Task: find the share of In replaced by Al at which the lattice parameter b of In4BP5 (Cm) reaches 3.99 Å, within 0.01 Å. Calculations use PBE in VASP. Results can be obtained only for 0, 25, 50, 75 and 100 %.

First run, at 25 %: 3.91 Å. The result falls short. A second setting is needed to see the slope. At 50 % we get 3.85 Å. The result moved away from the target. Next run is on the opposite side: 0 %. It gives 3.99 Å. The target was 3.99 Å. This result is within the tolerance, so the search stops.